This section looks for the share of In replaced by Al at which the density of YIn3N4 (R-3m) comes to 7.277 g/cm³ (to within 0.200 g/cm³). The calculations use PET-OMAD-S+D3(BJ) in UPET 0.3.1. A run may be requested at 0, 33.3, 50, 83.3 and 100 %, but not at any other setting.

We begin at 83.3 %, which gives 5.572 g/cm³. The value is too low. A single run cannot tell us in which direction to move, so we try 100 % next, which gives 4.920 g/cm³. Drawing a straight line through the last two results, we expect the target at about 40 %. The nearest setting we can use is 33.3 %. It gives 7.151 g/cm³. The result falls within the tolerance, so no further runs are needed. In all, three runs were made.

The table below lists every run described above, in the order in which it was carried out.

```
share replaced (%)  density (g/cm³)
83.3                          5.572
100                           4.920
33.3                          7.151
```